This example searches among 13 crystals of four elements. The goal is a volume per atom of 16.63 Å³, within 0.30 Å³. Each run calculates one candidate with PBE+U in VASP 6.6.1. The mean atomic mass of each candidate is already known. It is listed below.

```
candidate     structure  mean atomic mass (u)
Ba3GdRhO6          R-3c                 69.83
BaMnCrO4         Pmn2_1                 44.04
CaFeSi2O6          C2/c                 24.81
RbK2Fe2F7        I4/mmm                 34.03
Rb5FeNi2O6        I-42d                 49.75
Eu2Mn2CoSi5        Ibam                 61.32
Cs2LaV2O7           P-1                 51.55
Ca5Co3Ge4O16        P-1                 32.99
RbK3Ni2O4          Cccm                 38.41
Ti7Mn2Ag2O19       C2/m                 32.16
K2ZnFe2O4          C2/c                 35.47
V2Ni2Au2O11        C2/m                 46.42
Ga2Ni2Sb2O9        Pbam                 42.96
```

Earlier results for crystals of four elements show that those with a higher mean atomic mass mostly have a larger volume per atom. We use this to choose the next candidate. The search begins with V2Ni2Au2O11, which gives 12.54 Å³. The value is below the target. The next candidate should have a higher mean atomic mass. We take Ba3GdRhO6, whose mean atomic mass is 69.83 u. The result is 16.56 Å³. So this is the crystal we wanted. The search took two runs.